This memo records a search for the pressure at which ScAlN2 (P3m1) reaches a mean nearest-neighbour distance of 1.941 Å, give or take 0.002 Å. All runs use PBE in VASP 6.6.1. My runs are limited to 0, 3, 6 and 9 GPa.

The first run, at 0 GPa, gives 1.953 Å. It is known that pressure usually brings the atoms closer together. The value I have is too high, so I stepped to 3 GPa on the appropriate side and obtained 1.942 Å. That is within tolerance, so I stopped there.